Tuning the in-plane stress of MgZnCdO3 (P-3m1) by biaxial strain in the (11-20) plane

Runs with SevenNet-l3i5 in SevenNet determine at which biaxial strain in the (11-20) plane the in-plane stress of MgZnCdO3 (P-3m1) comes to −5.2 GPa, within 0.5 GPa. The settings open to calculation are -2, -1, +1 and +2 %, and no others.

The first run, at +1 %, gives 2.4 GPa. The current value is too high. It is known that more stretching needs more tensile stress. The next setting is therefore −1 %, giving −2.5 GPa. A straight line through the last two runs reaches the target at about −2.1 %. The nearest available setting, −2 %, gives −5.1 GPa. This meets the target within the tolerance. The search ends after three runs.